**Finding the biaxial strain in the (0001) plane that gives Rb2PtC2 (P-3m1) a prescribed density**

The question to be answered is at which biaxial strain in the (0001) plane the density of Rb2PtC2 (P-3m1) reaches 4.887 g/cm³, within 0.020 g/cm³. It is answered by calculations with PBEsol in VASP 6.6.1. The settings at which a calculation may be performed are restricted to -1.5, 0, +1.5 and +3 %.

The first run, at 0 %, gives 5.035 g/cm³. The next setting is fixed by the observation that stretching a crystal usually lowers its density. As the present value is too high, the run is made at +1.5 %. It gives 4.891 g/cm³. Since this lies within the tolerance, no further run is needed.